### Matching a target minimum direct gap among crystals that contain aluminium

The aim was to find which of 10 crystals that contain aluminium had a minimum direct gap of 2.8 eV, within 0.1 eV. The minimum direct gap was calculated with PBE in ABINIT, one candidate at a time.

The table below gave the known mean atomic mass of each candidate.

```
candidate   structure  mean atomic mass (u)
AlGa7As5P3         Cm                  61.4
YAlInN3            Cm                  45.5
AlInAsP          Pmm2                  61.9
Sc2AlN3        I4/mmm                  26.5
NaAlH4         I4_1/a                   9.0
Y3Al2BN6         P3m1                  34.6
AlInO3       P6_3/mmc                  38.0
AlIn2P3          P3m1                  58.3
LuScAl2O6        Pmma                  37.0
Li2Al3AgO6       C2/m                  24.9
```

For crystals that contain aluminium, earlier results showed that the minimum direct gap was mostly smaller where the mean atomic mass was higher. The search made use of this.

The first candidate was AlInO3, with a minimum direct gap of 2.5 eV. This was too low, so a crystal with a lower mean atomic mass came next: Y3Al2BN6, with 34.6 u. It gave 1.9 eV. The result for Y3Al2BN6 moved away from the target, against the rule of thumb, so the mean atomic mass was not all that counted. The search went on. Since the value was below the target, the search moved to a lower mean atomic mass with Li2Al3AgO6, at 24.9 u, which gave 2.8 eV. The result matched the target of 2.8 eV within the tolerance, so this crystal was the one sought.